Candidates with a given ionisation energy from films with (100) faces that contain sulfur

Among 13 films with (100) faces that contain sulfur, one with an ionisation energy within 0.1 eV of 5.9 eV is sought. Calculations with PBEsol in VASP are run for one candidate at a time.

Earlier calculations give the band gap for every candidate, as listed here.

| candidate | crystal structure | film | band gap (eV) |
|---|---|---|---|
| LiGaS2(100) | Pna2_1 | 16.4 Å | 2.45 |
| Hg5SeS4(100) | I-4m2 | 6.3 Å | 0.76 |
| ZnCd2SeS2(100) | Imm2 | 8.1 Å | 1.75 |
| CdHg4S5(100) | Imm2 | 6.2 Å | 1.01 |
| GaInSeS(100) | Pmn2_1 | 5.8 Å | 0.62 |
| KMnCuS2(100) | I-4m2 | 7.8 Å | 0.27 |
| Mg3Se2S(100) | I-4m2 | 6.2 Å | 2.61 |
| Bi2SO2(100) | I4/mmm | 3.8 Å | 1.65 |
| RbLiS(100) | P4/nmm | 8.7 Å | 2.20 |
| Zn5TeSeS3(100) | Imm2 | 3.9 Å | 1.78 |
| Zn5Se2S3(100) | C2 | 17.3 Å | 1.32 |
| CsAg3S2(100) | C2/m | 14.6 Å | 0.46 |
| Cd2PbS3(100) | Imm2 | 4.2 Å | 2.47 |

Earlier results for films with (100) faces that contain sulfur show that those with a larger band gap mostly have a higher ionisation energy. This guides the choice of candidates. The search begins with Hg5SeS4(100), which gives 5.4 eV. The result falls short of the target. Moving to a larger band gap, the next candidate is Zn5Se2S3(100) (1.32 eV), which gives 5.7 eV. Following a straight line through the previous two results, a band gap of about 1.69 eV should hit the target. The candidate nearest to that is Bi2SO2(100) (1.65 eV), giving 5.0 eV. This does not fit the rule of thumb: the result for Bi2SO2(100) is further from the target, showing that band gap alone does not settle it. The search continues. With the result too low, Cd2PbS3(100) follows, having a larger band gap of 2.47 eV. It gives 5.6 eV. Since the value is below the target, a candidate with a larger band gap is chosen: Mg3Se2S(100), at 2.61 eV. Its result is 5.9 eV. The search ends here, since this crystal meets the target of 5.9 eV.